The question was at which biaxial strain in the (001) plane InHF2 (P4/mmm) would have a density of 4.00 g/cm³, to within 0.01 g/cm³. Calculations with PET-OMAD-S+D3(BJ) in UPET were used to answer it. For this question, the available settings were -2.4, -1.6, -0.8 and 0 %, and each run used one of these values.

At 0 %, the first calculation gave 3.95 g/cm³. At this point the value was too low. From physics, stretching a crystal usually lowers its density. Following this, -0.8 % was run next and gave 4.00 g/cm³. This result was close enough to the target of 4.00 g/cm³, and the search was stopped after two runs.